**Search among crystals that contain indium for a crystal with a prescribed Young's modulus**

Among 10 crystals that contain indium, we searched for one with a Young's modulus of 54.95 GPa, within 6.00 GPa, calculating one candidate at a time with the unnamed code at the PBEsol level.

Earlier calculations provide the formation energy for every candidate, as summarized below.

| candidate | structure | formation energy (eV/atom) |
|---|---|---|
| InNiSb | half-Heusler | −0.18 |
| ScInN2 | P4/nmm | −0.92 |
| AlGaInP3 | C222 | −0.38 |
| AlIn4As5 | R3m | −0.22 |
| Al2In3P5 | I-4m2 | −0.34 |
| KInSe2 | R-3m | −0.85 |
| YSc2InO6 | R3 | −3.09 |
| Ti3In3Ir2 | P-62m | −0.54 |
| GaIn6Sb7 | R3m | −0.07 |
| AlGa3InBP6 | P1 | −0.32 |

Since earlier results for crystals that contain indium show that a higher formation energy mostly goes with a lower Young's modulus, the candidates are chosen with this in mind.

Calculated first, Ti3In3Ir2 has a Young's modulus of 193.69 GPa. The value lies above the target, and the next candidate, GaIn6Sb7, has a higher formation energy of −0.07 eV/atom. It yields 55.13 GPa. GaIn6Sb7 reaches 55.13 GPa and thus meets the target, after a total of two runs.